**Finding the biaxial strain in the (110) plane that gives Cs2SnPbBr6 (P4/mmm) a chosen band gap**

The band gap of Cs2SnPbBr6 (P4/mmm) should come to 1.10 eV, within 0.01 eV. The question is which biaxial strain in the (110) plane achieves this. Runs with PBE in Quantum ESPRESSO are used to find out. The search is limited to -2.4, -1.2, 0, +1.2 and +2.4 %. Runs cannot be made at any other setting.

The search starts at +2.4 %. The result is 1.14 eV. Run one sat at the edge of the available settings. It came out too high. The remaining candidates all lie on one side. Next is 0 %. Its value is 1.10 eV. This is within the tolerance. The search ends.